The aim is to find the strain along [110] under uniaxial stress at which GaAs (zinc blende) has a volume per atom of 23.60 Å³, within 0.01 Å³. Method: PBE in VASP 6.6.1. Calculations can be done at -1.5, -1, -0.5 and 0 % and at no other setting.

The search starts at 0 %, with a result of 23.73 Å³. The current value is too high. It is known that stretching a crystal usually gives it more volume. This points to -0.5 %, and the run there gives 23.67 Å³. The last two results, joined by a straight line, hit the target at about -1.08 %. A run at -1 %, the nearest setting, gives 23.60 Å³. At -1 % the result is 23.60 Å³, which meets the target of 23.60 Å³ after three runs.